**Finding the strain along [100] under uniaxial stress that gives GeSnO4 (Cmmm) the right minimum direct gap**

Calculations with PBE in GPAW are used to track down the strain along [100] under uniaxial stress at which the minimum direct gap of GeSnO4 (Cmmm) comes to 0.743 eV, allowing a margin of 0.010 eV. The crystal structures used here had previously been brought to equilibrium with PBEsol. Runs are available at 0, +1.5, +3 and +4.5 % and at no other settings.

To begin with, a run at +1.5 % gives 0.904 eV. The result lies above the target. To find out which way to go, a second run is made at +3 %, and it gives 0.816 eV. On a linear estimate, the target lies at about +4.2 %. The nearest setting that can be used is +4.5 %, and it gives 0.741 eV. That is within the tolerance, so the search ends there, after three runs.

The table below lists every run described above, in the order in which it was carried out.

```
strain (%),minimum direct gap (eV)
1.5,0.904
3,0.816
4.5,0.741
```